Question: which of these 9 crystals of space group Cm reaches a minimum direct gap of 1.81 eV, within 0.10 eV? I answer it by calculating candidates one by one with r2SCAN in the unnamed plane-wave code.

For each candidate I already know the mean nearest-neighbour distance from earlier calculations:

```
candidate     mean nearest-neighbour distance (Å)
MgZn3O4                                     1.966
LaScTa2S8                                   2.406
Al3Ga3Sb2As4                                2.488
YAlGa4N6                                    1.939
Al5Ga3As4P4                                 2.365
Na3Y3Se5S                                   2.862
YGaIn2N4                                    2.067
NbAl2SbO8                                   1.855
La2SiGeO7                                   1.809
```

I choose using a trend from earlier results for crystals of space group Cm: where the mean nearest-neighbour distance is larger, the minimum direct gap is mostly smaller. I begin with Al5Ga3As4P4 and get a minimum direct gap of 0.71 eV. To bring the value up I need a smaller mean nearest-neighbour distance, so I calculate YGaIn2N4 (2.067 Å) and find 0.93 eV. Too low. I move to a smaller mean nearest-neighbour distance and choose NbAl2SbO8 (1.855 Å), which gives 3.97 eV. A straight line through the last two results puts the target at a mean nearest-neighbour distance of about 2.006 Å. Of the crystals left, MgZn3O4 comes nearest (1.966 Å), and it gives 1.82 eV. With this I have found the crystal for the target of 1.81 eV after four runs.